# Setting the volume per atom of V3Co (Pm-3n) by strain along [110] under uniaxial stress

The goal is the strain along [110] under uniaxial stress at which V3Co (Pm-3n) has a volume per atom of 12.15 Å³, to within 0.01 Å³. Each run uses HSE03 in the unnamed code. Calculations can be done for 0, +1, +2 and +3 % and for no other setting.

At 0 %, the result is 12.10 Å³.

Current value: too low. Because stretching a crystal usually gives it more volume, we move to +2 %. Result: 12.20 Å³.

A straight line through the last two runs reaches the target near +1.0 %. The nearest available setting is +1 %, which gives 12.15 Å³.

This is within the tolerance. The search ends.